AuPdSn2 (P-3m1): finding the strain along [0001] under uniaxial stress that gives the wanted mean nearest-neighbour distance

The question here is which strain along [0001] under uniaxial stress gives AuPdSn2 (P-3m1) a mean nearest-neighbour distance of 2.7913 Å, within 0.0010 Å. I calculated it with PBE in VASP. Runs are possible at -1.5, -0.75, 0, +0.75 and +1.5 % and at no other settings.

I began with 0 % and got 2.7966 Å. The result so far is too high. Since stretching a crystal usually moves its atoms apart, I moved to -1.5 %, which gives 2.7860 Å. From a linear estimate over the last two runs, the target should be near -0.75 %. The nearest setting I can use is -0.75 %: 2.7912 Å. This meets the target of 2.7913 Å within the tolerance, and I stopped after three runs.